### Selection of a crystal by lattice parameter a from crystals of space group Fmmm that contain selenium

The aim is to find which of 9 crystals of space group Fmmm that contain selenium has a lattice parameter a of 6.82 Å, within 0.01 Å. The lattice parameter a is calculated with MACE-MPA-0 in MACE, one candidate at a time. The mean atomic mass of each candidate is already known:

\begin{tabular}{lr}
\hline
candidate & mean atomic mass (u) \\
\hline
TeSe3 & 91 \\
Al2TeSe & 65 \\
Cs2Pd2PtSe4 & 110 \\
GaInTeSe & 98 \\
Cs2Pd3Se4 & 100 \\
Cs2Pt3Se4 & 130 \\
Ga2TeSe & 87 \\
Pd2SeO & 77 \\
GaTlTeSe & 120 \\
\hline
\end{tabular}

Earlier results for crystals of space group Fmmm that contain selenium show that those with a higher mean atomic mass mostly have a larger lattice parameter a, which guides the choice.

We start with Al2TeSe, which gives 6.38 Å. To raise the result, Cs2Pd3Se4 is chosen for its higher mean atomic mass of 100 u. It gives 6.64 Å. By a straight line through the two latest results, the target lies near a mean atomic mass of 124 u. GaTlTeSe, at 120 u, is nearest and gives 6.82 Å. The result meets the target of 6.82 Å within tolerance, and the search ends with this crystal after three runs.